The task is to find a pressure for AlGa5N6 (Cm). At that pressure, the lattice parameter a should be 11.701 Å, within 0.008 Å. Calculations with PBE in VASP answer this. The settings at which a calculation may be performed are restricted to 0, 2.5, 5 and 7.5 GPa.

At 0 GPa, the first run yields 11.805 Å.

So far the result was too high. It is known that pressure usually shortens the lattice parameters. That pointed to 2.5 GPa as the next setting. The run gave 11.750 Å.

A linear estimate puts the target near 4.7 GPa. The nearest setting available is 5 GPa. There the result is 11.699 Å.

The value is close enough to the target. No further runs are needed.